## Na2CO3 (P6_3/mmc): finding the right share of Na replaced by Ag for a target band gap

Task: tune the share of Na replaced by Ag until Na2CO3 (P6_3/mmc) has a band gap of 2.07 eV, within 0.02 eV. All runs are HSE03 in VASP 6.6.1. Structures come from an earlier relaxation with r2SCAN. The available settings are limited to 0, 25, 50, 75 and 100 %, and the answer must be sought among these.

The first run, at 25 %, gives 3.13 eV. Too high so far. To see which direction helps, a second run at 75 %: 2.13 eV. That moved toward the target but fell short, so a run further on at 100 % gives 2.07 eV. That matches 2.07 eV within the tolerance. Search finished.